The aim is to find, among 12 crystals that contain aluminium, a crystal whose volume per atom is 15.2 Å³ within 0.7 Å³. Each candidate is calculated in turn with PBE in VASP.

Known for all candidates is the mean atomic mass, listed here:

| candidate | structure | mean atomic mass (u) |
|---|---|---|
| Al4AsN3 | P-43m | 28 |
| Sc2AlN2 | P-6m2 | 29 |
| Al6W | Cmcm | 49 |
| Al4As3 | Cm | 48 |
| AlSn4 | Cmmm | 100 |
| SrAl3 | P4mm | 42 |
| Na2Al2O | P6mm | 23 |
| LiAl3O | P3m1 | 21 |
| Rb3AlAs2 | P6/mmm | 72 |
| AlN | P4/nmm | 20 |
| ScAl3As4 | P-6m2 | 53 |
| Zr3AlN4 | P3m1 | 45 |

Earlier results for crystals that contain aluminium link mean atomic mass and volume per atom: where the mean atomic mass is higher, the volume per atom is mostly larger. This rule guides the search. Calculated first, Al4AsN3 gives a volume per atom of 13.3 Å³. That is too low, so a crystal with a higher mean atomic mass comes next: Sc2AlN2, with 29 u. It gives 15.4 Å³. Its result matches the target of 15.2 Å³ within the tolerance, and the search stops after two runs.